## Search over pressure for a chosen lattice parameter c of NbSiC2 (P6_3mc)

At which pressure does the lattice parameter c of NbSiC2 (P6_3mc) come to 10.9793 Å, within 0.0100 Å? Calculations with PET-OMAD-S in UPET answer this. Results are available for 0, 5, 10 and 20 GPa, and nowhere in between.

First, at 20 GPa: 10.7306 Å.

It is known that pressure usually shortens the lattice parameters. With the current value too low, the next setting is 5 GPa, and it gives 10.9064 Å.

A straight line through the last two runs reaches the target at about -1.2 GPa. The nearest available setting is 0 GPa, which gives 10.9808 Å.

The run at 0 GPa meets the target with 10.9808 Å. In total, three runs were needed.